The target is a uniaxial stress of 4.351 GPa for TaW2 (Fmmm), with a tolerance of 0.800 GPa. The strain along [001] under uniaxial stress is varied between runs, each calculated with EAM in LAMMPS 22 Jul 2025. At settings other than -2.4, -1.2, +1.2 and +2.4 %, no runs could be done.

The first run, at −1.2 %, gives −3.901 GPa. It is known that more stretching needs more tensile stress. With the current value too low, the search therefore moves to +2.4 %, where the result is 7.701 GPa. A linear estimate from the last two results places the target near +1.4 %. The run is made at +1.2 %, the closest available setting, and yields 3.877 GPa. With this value the tolerance is met, and the search is complete.

For reference, the complete sequence of runs is given below.

```
strain (%),uniaxial stress (GPa)
-1.2,-3.901
2.4,7.701
1.2,3.877
```